Which of the crystals that contain selenium has the wanted Debye temperature

We look for a crystal among 12 crystals that contain selenium with a Debye temperature of 154.83 K. A result within 6.00 K counts. Each candidate is calculated on its own with PET-OMat-S in UPET 0.3.1.

Below is the mean nearest-neighbour distance of each candidate. These numbers are from earlier calculations.

| candidate | mean nearest-neighbour distance (Å) |
|---|---|
| TiWSe2 (P-3m1) | 2.5901 |
| Zn2Cd2SeS3 (P3m1) | 2.4414 |
| Hg2TeSe (P-4m2) | 2.7755 |
| HgCdSe2 (R3m) | 2.6969 |
| Sn3Se2S (C2/m) | 2.9713 |
| Mg3HgSe2S2 (Cmm2) | 2.5260 |
| CdAg2SnSe4 (Ama2) | 2.6101 |
| Zn3HgSe2S2 (Cm) | 2.4434 |
| Cd3TeSeS (P3m1) | 2.6586 |
| Cd2TeSe (P-4m2) | 2.7491 |
| Cd5HgTe4Se2 (P3m1) | 2.7790 |
| Zn4Be2Te2Se3S (Cm) | 2.3745 |

Earlier results for crystals that contain selenium show a trend. Those with a larger mean nearest-neighbour distance mostly have a lower Debye temperature. I used this to choose the next candidate.

First we calculate Zn3HgSe2S2. It gives 243.36 K.

The value is too high, so the next crystal needs a larger mean nearest-neighbour distance. We try Cd3TeSeS (2.6586 Å) and get 178.62 K.

A straight line through the last two results puts the target at a mean nearest-neighbour distance of about 2.7377 Å. Of the crystals left, Cd2TeSe comes closest, at 2.7491 Å. It gives 168.51 K.

Since the result is too high, we look for a larger mean nearest-neighbour distance. Cd5HgTe4Se2 has 2.7790 Å. Its result is 156.87 K.

It meets the target within the tolerance. The search needed four runs to find this crystal.